The in-plane stress of SiC5 (P3m1) was to be brought to 5.4 GPa, within 1.0 GPa, by choice of the biaxial strain in the (0001) plane. The runs used PBEsol in SIESTA. Runs were possible only at the following settings: -1.5, -0.75, +0.75 and +1.5 %.

The run at -0.75 % came first and gave -6.1 GPa. With the value so far too low, the search moved to the side indicated by the physics, because more stretching needs more tensile stress. The run at +1.5 % gave 11.1 GPa. From the last two runs, a linear estimate pointed to about +0.75 %. At +0.75 %, the nearest setting available, the result was 5.7 GPa. The value lay within the tolerance, which ended the search.

A record of all runs, in the order in which they were performed, is given below.

| strain (%) | in-plane stress (GPa) |
|---|---|
| -0.75 | -6.1 |
| 1.5 | 11.1 |
| 0.75 | 5.7 |